**Crystals of space group P2/m: screening by longitudinal speed of sound**

Search among 11 crystals of space group P2/m for a longitudinal speed of sound of 4.397 km/s, tolerance 0.200 km/s. Each candidate run separately with PET-MAD-S 1.6+D3(BJ) in UPET 0.3.1. Mean atomic mass is already known for every candidate. Listed below.

| candidate | mean atomic mass (u) |
|---|---|
| ScAg2BiS4 | 74.74 |
| Si3GeO8 | 23.74 |
| HfSi3O8 | 32.56 |
| ZrSi3O8 | 25.29 |
| YSc5N6 | 33.14 |
| YSc2AlN4 | 32.73 |
| ScAg2SbS4 | 63.84 |
| Zr3HfSn4S16 | 60.00 |
| ZrHf3Sn4S16 | 67.27 |
| YSc2InN4 | 43.71 |
| ScAg2AsS4 | 57.98 |

Among crystals of space group P2/m, earlier results link a higher mean atomic mass to a lower longitudinal speed of sound in most cases. The choice follows this.

Began with YSc2AlN4, which gives 8.857 km/s.

The value is too high. With a higher mean atomic mass of 63.84 u, ScAg2SbS4 is next and gives 4.325 km/s.

This is the crystal we were looking for. The search ends.